Finding the pressure at which CaSnB2O6 (R-3) reaches a chosen density

For CaSnB2O6 (R-3), the question is what pressure gives a density of 4.53 g/cm³, within 0.02 g/cm³. Runs at different settings were calculated in ABINIT with PBEsol. Only a fixed set of settings is available for the runs, namely 0, 3, 6 and 12 GPa.

At 6 GPa, the first calculation gives 4.37 g/cm³.

The current result is too low. From physics it is known that pressure raises the density. Following this, the next run used 12 GPa and gave 4.54 g/cm³.

This result is close enough to the target of 4.53 g/cm³, and the search stops after two runs.

Interpolation between the runs gives about 11.65 GPa as the setting for exactly 4.53 g/cm³.